Question: at which biaxial strain in the (001) plane does the strain normal to the plane of CoNi5 (C2/m) reach 0.6 %, within 0.1 %? Calculations with PET-OMat-S in UPET are used to answer it. The settings at which a run can be performed are -2, -1, +1 and +2 %, and no intermediate values are available.

The search starts at -2 %, which gives 1.1 %.
With the result too high, the search turns to the side indicated by physics: a crystal that is stretched in a plane usually gets thinner across it. Accordingly, +1 % is run next and returns -0.6 %.
By a linear estimate through the last two points, the target lies at about -1.1 %. The next run uses -1 % and yields 0.6 %.
That lies within the tolerance, so no further run is needed. Total: three runs.

Below, the complete sequence of runs is given as a table, from first to last.

| strain (%) | normal strain (%) |
|---|---|
| -2 | 1.1 |
| 1 | -0.6 |
| -1 | 0.6 |